We calculate the formation energy of 9 crystals of three elements one after the other with PBEsol in VASP, until a value lies within 0.10 eV/atom of -0.83 eV/atom. Known values of mean atomic mass for all candidates:

| candidate | mean atomic mass (u) |
|---|---|
| Zn2CdTe3 (I-4m2) | 104.3 |
| Y3ScO6 (P-3m1) | 40.8 |
| Sc2ZrO5 (Cmc2_1) | 32.6 |
| Cd4TeS3 (Pmm2) | 84.2 |
| NaInO (P4/mmm) | 51.3 |
| WSbO5 (Pnma) | 55.1 |
| Ti7PdSi8 (Pm) | 41.6 |
| NbAlO4 (I-4m2) | 30.6 |
| Mg6Te5Se (P3m1) | 71.9 |

Within crystals of three elements, earlier results link a higher mean atomic mass to a higher formation energy in most cases. Candidates are chosen with this in mind.

The search begins with Cd4TeS3, which gives -0.54 eV/atom. Since the value is above the target, the next candidate has a lower mean atomic mass: Mg6Te5Se at 71.9 u, giving -0.87 eV/atom. This crystal fits the requirement within the tolerance, which completes the search after two runs.